# Share of Cd replaced by Hg as a means of adjusting the volume per atom of CdCN2 (R-3m)

We sought the share of Cd replaced by Hg at which the volume per atom of CdCN2 (R-3m) reaches 13.41 Å³, within 0.04 Å³, using PBEsol calculations in VASP. No setting other than 0, 33.3, 66.7 and 100 % is accessible to the calculations.

At 66.7 %, the first calculation gave 13.66 Å³. Since one run alone gives no direction and the value was too high, a second run followed at 100 %. It yielded 13.93 Å³. A straight line through the last two runs reaches the target at about 36 %. The nearest available setting is 33.3 %, which gave 13.39 Å³. The run at 33.3 % gave 13.39 Å³, which meets the target of 13.41 Å³. The search took three runs.

A complete record of the runs, in the order in which they were made, is given in the table below.

| share replaced (%) | volume per atom (Å³) |
|---|---|
| 66.7 | 13.66 |
| 100 | 13.93 |
| 33.3 | 13.39 |